The question is which share of Pb replaced by Cd gives SnPb2S3 (P2_1/m) a volume per atom of 22.25 Å³, to within 0.20 Å³, and it is answered by PBE calculations in VASP. Calculations are available only at 0, 25, 50, 75 and 100 %, so the answer has to be chosen from among these settings.

A first calculation at 0 % yields 26.55 Å³. We started at one end of the available settings, and the value there is too high. Only the settings on the opposite side can help, so the next run uses 50 % and yields 25.39 Å³. This moved towards the target but fell short, so we go further, to 100 %, and obtain 22.17 Å³. That is close enough to the target, and the search is complete after three runs.